**A target ionisation energy among films that contain silver**

The task is to find, among 11 films that contain silver, a crystal whose ionisation energy is 6.642 eV to within 0.050 eV. I run r2SCAN calculations in VASP 6.6.1 for one candidate after another. For the structures themselves I relied on a prior relaxation with PBEsol.

From earlier calculations I already know the band gap of each candidate:

```
candidate	crystal structure	film	band gap (eV)
TaAgO3(11-20)	R-3c	5.5 Å	2.589
Cs2AgAuCl4(001)	–	11 Å, Au at the surface	1.983
LiAgCl2(11-20)	R3m	6.0 Å	3.361
YAgTe2(100)	P-42_1m	3.5 Å	1.139
GaAgSe2(110)	I-42d	6.3 Å	1.624
CuAgS(010)	Cmcm	13.5 Å	0.446
NaAgCl2(110)	P4/mmm	11.0 Å	2.045
CsAgCl2(001)	–	11 Å, Ag at the surface	3.339
Ag8SeO3(111)	–	11 Å, Se at the surface	0.880
InAgSe2(100)	P4/nmm	7.9 Å	0.178
CoAgO2(11-20)	R-3m	8.5 Å	0.507
```

Among films that contain silver, a larger band gap mostly goes with a higher ionisation energy, as earlier results show. This tells me which candidate to try.

The first candidate is CuAgS(010). Its ionisation energy comes out as 4.929 eV. To bring the value up, I go to a crystal with a larger band gap: LiAgCl2(11-20) (3.361 eV). It gives 6.648 eV. LiAgCl2(11-20) meets the target with 6.648 eV, after two runs.